This entry seeks, among 9 crystals that contain iron, one with a density of 7.990 g/cm³, within 0.100 g/cm³. The density is calculated for one candidate at a time with PBE in VASP.

For every candidate the mean atomic mass is already available:

| candidate | structure | mean atomic mass (u) |
|---|---|---|
| Fe3CoGe4 | R3 | 64.6 |
| Fe5Co3 | Im-3m | 57.0 |
| Fe3PbO4 | P4/mmm | 54.8 |
| FePt | WC type | 125.5 |
| FeO | I4/mmm | 35.9 |
| FeCo | CsCl type | 57.4 |
| Fe2Si | P-3m1 | 46.6 |
| NbFe2N3 | P6/mmm | 41.1 |
| Fe3Cl | Fm-3m | 50.7 |

For crystals that contain iron, earlier results show that the density is mostly higher where the mean atomic mass is higher. This rule guides which candidate comes next. A first calculation, for FeO, yields 5.959 g/cm³. With the result too low, Fe3PbO4 is chosen for its higher mean atomic mass of 54.8 u. It returns 8.031 g/cm³. This crystal matches the target of 7.990 g/cm³ and is the one that was looked for. The search ends after two runs.